Tuning the mean nearest-neighbour distance of Ni2PI (Cm) by biaxial strain in the (001) plane

The question here is which biaxial strain in the (001) plane gives Ni2PI (Cm) a mean nearest-neighbour distance of 2.3566 Å, within 0.0020 Å, and we settled it with PBE calculations in VASP. The available runs are restricted to 0, +1.2, +2.4 and +3.6 %, and intermediate settings were not computed.

We started at 0 %, which gives 2.3163 Å. So far the result is too low. Because stretching a crystal usually moves its atoms apart, the search continued with +2.4 % and obtained 2.3451 Å.

A linear estimate from the last two runs points to about +3.4 %. We used +3.6 %, as near to this as possible, and found 2.3579 Å. This lies within the tolerance around the target of 2.3566 Å, so the search ends after three runs.

A complete list of these runs, in the order in which they were made, is given in the table that follows.

```
strain (%),mean nearest-neighbour distance (Å)
0,2.3163
2.4,2.3451
3.6,2.3579
```